### Finding a crystal with a chosen band gap among crystals of space group R-3c that contain oxygen

Here we search among crystals. There are 10 crystals of space group R-3c that contain oxygen to choose from. We want a band gap of 5.180 eV (within 0.200 eV). Each calculation uses GPAW with PBEsol and covers one candidate. The table below lists the mean nearest-neighbour distance for each candidate. These values come from earlier calculations.

| candidate | mean nearest-neighbour distance (Å) |
|---|---|
| GaBO3 | 1.507 |
| InBO3 | 1.539 |
| Sc2O3 | 2.058 |
| VBO3 | 1.510 |
| CdGeO3 | 1.972 |
| AlBO3 | 1.492 |
| SrNbO3 | 2.141 |
| LaVO3 | 2.065 |
| TiBiO3 | 2.088 |
| CaNbO3 | 2.083 |

For crystals of space group R-3c that contain oxygen, past results show a trend. When the mean nearest-neighbour distance is larger, the band gap is mostly smaller. We let this guide the search.

The first candidate is VBO3. Its band gap comes out at 0.000 eV. With the result below the target, the search moved to AlBO3, whose mean nearest-neighbour distance is smaller at 1.492 Å, and obtained 5.789 eV. Since the value exceeds the target, the next candidate should have a larger mean nearest-neighbour distance. This is GaBO3, at 1.507 Å, which yields 3.914 eV. So far, nothing fits. Our rule, applied to the results, narrows the mean nearest-neighbour distance to the range from 1.492 Å to 1.507 Å. We have no untried crystal in that range. The best we found was AlBO3, at 5.789 eV.